**Dependence of the band gap of ZnO (zinc blende) on thickness of a film with (110) faces**

The target is a band gap of 1.27 eV for ZnO (zinc blende), within 0.02 eV. The corresponding thickness of a film with (110) faces is located by a sequence of PBE calculations in Quantum ESPRESSO. The available runs are restricted to 4.9, 6.5, 8.2 and 9.8 Å, and no intermediate settings can be computed.

The initial run is made at 6.5 Å and yields 1.37 eV. The value exceeds the target. Since one run does not indicate the direction of change, a second calculation is made at 4.9 Å. It gives 1.52 eV. The last step went in the wrong direction, so the next run is made at 9.8 Å, on the other side. It gives 1.17 eV. The target lies between the results at 6.5 Å and 9.8 Å, so the next run is at 8.2 Å, between the two. It gives 1.26 eV. Since this is within the tolerance, the search terminates here, having required four runs.